### Locating the wanted band gap among crystals that contain boron

The search covers 9 crystals that contain boron and looks for a band gap of 0.729 eV within 0.070 eV. Each candidate is calculated in turn with PBE+D3 in Quantum ESPRESSO. Each candidate's mean nearest-neighbour distance, as obtained in earlier calculations, is given here.

| candidate | structure | mean nearest-neighbour distance (Å) |
|---|---|---|
| AlB3N4 | Pmm2 | 1.501 |
| InBN2 | P-4m2 | 1.783 |
| AlB3As4 | Pmm2 | 2.013 |
| AlBSbN | P-6m2 | 2.005 |
| B4P3N | P-43m | 1.788 |
| AlB3P4 | Pmm2 | 1.917 |
| BC2N | Pmm2 | 1.548 |
| GaBSbN | P-6m2 | 2.025 |
| InBSbN | P-6m2 | 2.107 |

Among crystals that contain boron, earlier results show that a larger mean nearest-neighbour distance mostly goes with a smaller band gap. This guides the choice of candidates. Run 1: BC2N, giving 1.708 eV. To lower the result, B4P3N is tried, with a larger mean nearest-neighbour distance of 1.788 Å. It gives 0.592 eV. Linear estimate: mean nearest-neighbour distance of about 1.759 Å. Nearest remaining candidate: InBN2 (1.783 Å), giving 0.739 eV. This is the crystal being looked for. The search ends after three runs.